The pressure at which the lattice parameter a of HfTiO4 (Pmmn) reaches 3.453 Å, within 0.002 Å, was determined by calculations with optB88-vdW in SIESTA. Runs can only be carried out at the following settings: 0, 2, 4 and 8 GPa.

At 0 GPa, the first run gave 3.483 Å.

Because the result so far was too high and pressure usually shortens the lattice parameters, 4 GPa was chosen next. It gave 3.467 Å.

A straight line through the last two runs reaches the target at about 7.5 GPa. The nearest available setting, 8 GPa, was run next and gave 3.453 Å.

This agrees with the target of 3.453 Å within the tolerance. In total, three runs were made.